The task is to find, among 10 crystals of space group P-62m, one with a formation energy within 0.050 eV/atom of −0.696 eV/atom. Each candidate requires a separate PBEsol calculation in CP2K.

Known volume per atom of the candidates (earlier calculations):

```
candidate    volume per atom (Å³)
LaPtSn                       23.9
Cr3Ag2TeSe6                  19.4
Sr2H3NO6                     11.2
Ca2H3NO6                      9.7
K2LiF6                       14.2
CaLiP                        18.9
CaAgP                        19.4
CaCdGe                       22.9
Sc6CoTe2                     21.0
Ba2H3NO6                     13.4
```

For crystals of space group P-62m, earlier results indicate that the formation energy is mostly higher where the volume per atom is larger. The search uses this as a guide.

Starting with K2LiF6, the calculated formation energy is −1.625 eV/atom. The value is below the target, which calls for a larger volume per atom. CaCdGe, at 22.9 Å³, gives −0.509 eV/atom. A linear estimate gives about 21.4 Å³ for the volume per atom required. Among the candidates not yet calculated, Sc6CoTe2 is closest at 21.0 Å³. Its result is −0.687 eV/atom. With this result the crystal matches the target of −0.696 eV/atom within the tolerance, and the search stops.